Target: an effective electron mass of 0.430 mₑ, within 0.010 mₑ. Candidates: 8 crystals of space group P4mm. Method: vdW-DF-cx in SIESTA, one candidate per run. Values of minimum direct gap for each candidate, from earlier calculations, are listed below.

| candidate | minimum direct gap (eV) |
|---|---|
| MgSnO2 | 1.812 |
| GePbO2 | 1.552 |
| MgPbO2 | 2.170 |
| BaCaSn2O6 | 0.813 |
| MgGeO2 | 2.025 |
| BaTiO3 | 2.180 |
| MgSn3O4 | 1.778 |
| ZnSn3O4 | 1.526 |

The selection uses a trend from earlier results for crystals of space group P4mm: where the minimum direct gap is larger, the effective electron mass is mostly larger.

The first candidate is GePbO2. Its effective electron mass comes out as 0.245 mₑ. Since the value is below the target, MgSnO2 is chosen next for its larger minimum direct gap of 1.812 eV. It yields 0.504 mₑ. A straight line through the last two results puts the target at a minimum direct gap of about 1.738 eV. Of the remaining candidates, MgSn3O4 comes nearest (1.778 eV), and it gives 0.425 mₑ. The result matches the target, which identifies this crystal as the one sought and ends the search.